The aim is to find, among 14 films that contain iodine, one with an electron affinity of 1.076 eV within 0.100 eV. Candidates are calculated one after the other with r2SCAN in VASP.

For each candidate, the mean nearest-neighbour distance from earlier calculations is given in the table.

| candidate | crystal structure | film | mean nearest-neighbour distance (Å) |
|---|---|---|---|
| CsI3(001) | Pnma | 5.0 Å | 3.1545 |
| Cs2PtI6(111) | Fm-3m | 13.0 Å | 2.9926 |
| NaI(001) | rock salt | 12.8 Å | 3.1847 |
| Rb2ICl(110) | P4/mmm | 8.8 Å | 3.4720 |
| TlI(110) | CsCl type | 14.9 Å | 3.5772 |
| Cs2IBr(110) | P4/mmm | 9.3 Å | 3.7697 |
| AuTeI(001) | P2_1/c | 10.7 Å | 2.6387 |
| CsBaI3(001) | Pnma | 10.1 Å | 3.5268 |
| CsTlICl(110) | P4mm | 13.7 Å | 3.1642 |
| SrZrPI(11-20) | R3m | 8.1 Å | 2.7375 |
| Cs2PdI6(100) | I4/mmm | 9.2 Å | 2.9707 |
| BiSI(010) | Pnma | 4.2 Å | 2.7303 |
| KIO3(11-20) | R3m | 9.2 Å | 2.0120 |
| Au4IN(100) | I-4m2 | 3.6 Å | 2.1199 |

Among films that contain iodine, a larger mean nearest-neighbour distance has mostly gone with a smaller electron affinity in earlier results, and the search uses this as a guide.

A first calculation for SrZrPI(11-20) gives 2.144 eV.

Being above the target, this calls for a larger mean nearest-neighbour distance. CsI3(001), at 3.1545 Å, gives 3.932 eV.

CsI3(001) does not follow the expected trend: its result moved away from the target. Other factors besides the mean nearest-neighbour distance matter, and further candidates are calculated. Being above the target, this calls for a larger mean nearest-neighbour distance. Cs2IBr(110), at 3.7697 Å, gives 1.025 eV.

This crystal satisfies the tolerance and is the one looked for, and the search concludes after three runs.